This search looked for the biaxial strain in the (10-10) plane that brought the volume per atom of MgO (wurtzite) to 12.39 Å³, with a tolerance of 0.03 Å³, using PBE in VASP 6.6.1. Only the settings -2, -1, 0, +1 and +2 % were available for the runs.

A first calculation was made at 0 %. The result was 12.14 Å³. Because stretching a crystal usually gives it more volume, a result that was too low indicated which side to search next. The workflow ran +2 % and obtained 12.39 Å³. With the result within the tolerance around the target of 12.39 Å³, the search was complete after two runs.